# Target volume per atom of MgZr2O5 (Cmcm): scan over biaxial strain in the (001) plane

The task was to find the biaxial strain in the (001) plane at which the volume per atom of MgZr2O5 (Cmcm) reached 13.523 Å³, within 0.030 Å³. This was answered with calculations using PBEsol in VASP. Runs could be carried out only at -1.5, -0.75, 0, +0.75 and +1.5 %.

The first run, at 0 %, gave 13.376 Å³. Because stretching a crystal usually gives it more volume, a value that was too low pointed towards +1.5 %. The run at +1.5 % gave 13.642 Å³.

The last two runs, joined by a straight line, pointed to about +0.83 %. The next run was therefore made at +0.75 %, the nearest available setting, and gave 13.507 Å³. This met the requirement, and no further runs were made.